Calculations with PBE in the unnamed code locate the biaxial strain in the (001) plane at which the volume per atom of Na5LiS6 (Amm2) comes to 21.585 Å³, accepting a deviation of 0.030 Å³. We compute this quantity only at -2.25, -1.5, -0.75 and 0 %.

At 0 %, the calculation yields 22.042 Å³. So far the value is too high. The known trend that stretching a crystal usually gives it more volume points toward −0.75 %, and the run there produces 21.811 Å³. Drawing a straight line through the two latest results places the target at about −1.48 %. At the nearest setting, −1.5 %, we find 21.581 Å³. The result meets the tolerance, and no further runs are needed.